We searched for the pressure that brought the volume per atom of ScGaO3 (R3c) to 10.51 Å³, within 0.03 Å³, using PBE calculations in Quantum ESPRESSO 7.5. Runs were limited to 0, 2.5, 5, 7.5 and 10 GPa, and the answer was sought among these settings only.

The search began with a run at 0 GPa and a result of 10.95 Å³. The next setting followed from physics: pressure lowers the volume per atom. As the value was too high, we ran 2.5 GPa, which gave 10.80 Å³.

A linear estimate from the last two runs put the target at about 7.3 GPa, so we ran at 7.5 GPa, the closest setting available. It gave 10.51 Å³. That result was close enough to 10.51 Å³, so the search stopped after three runs.

The following table records every run, in the sequence in which it was done.

```
pressure (GPa)  volume per atom (Å³)
0                              10.95
2.5                            10.80
7.5                            10.51
```